Candidates are calculated one after another until one has an elastic constant C44 of 201.1 GPa, within 6.0 GPa. The pool holds 12 crystals that contain nitrogen. The method is PET-OMAD-S in UPET. Each candidate has a volume per atom from earlier calculations. These values are collected in the table.

```json
[
  {"candidate": "Y2Sc3GaN6", "structure": "R3", "volume per atom (Å³)": 14.05},
  {"candidate": "HfTiVN3", "structure": "P3m1", "volume per atom (Å³)": 9.75},
  {"candidate": "TaVN2", "structure": "P-6m2", "volume per atom (Å³)": 9.59},
  {"candidate": "Hf3TiN4", "structure": "P4/mmm", "volume per atom (Å³)": 10.93},
  {"candidate": "YSc2InN4", "structure": "I4/mmm", "volume per atom (Å³)": 12.36},
  {"candidate": "V6SbN2", "structure": "P312", "volume per atom (Å³)": 13.03},
  {"candidate": "VN", "structure": "NiAs type", "volume per atom (Å³)": 8.40},
  {"candidate": "ZrGeN2", "structure": "P-6m2", "volume per atom (Å³)": 12.24},
  {"candidate": "AlGa2In2N5", "structure": "I-4m2", "volume per atom (Å³)": 12.72},
  {"candidate": "Sc4AlN5", "structure": "I4/mmm", "volume per atom (Å³)": 10.66},
  {"candidate": "TiTa2Nb2N5", "structure": "I4/mmm", "volume per atom (Å³)": 10.27},
  {"candidate": "Al6Sb2P3N", "structure": "P3m1", "volume per atom (Å³)": 21.11}
]
```

This search draws on earlier results for crystals that contain nitrogen. In those, the elastic constant C44 was mostly lower when the volume per atom was larger. The next candidate is chosen accordingly.

For ZrGeN2, the first candidate, the elastic constant C44 is 44.5 GPa. The value is too low. The search moves to a smaller volume per atom. For VN, with 8.40 Å³, the result is 263.6 GPa. The last two results, joined by a straight line, suggest a volume per atom of about 9.50 Å³. Among those left, TaVN2 (9.59 Å³) is closest, and it gives 197.4 GPa. This result meets the target of 201.1 GPa. The search ends with this crystal.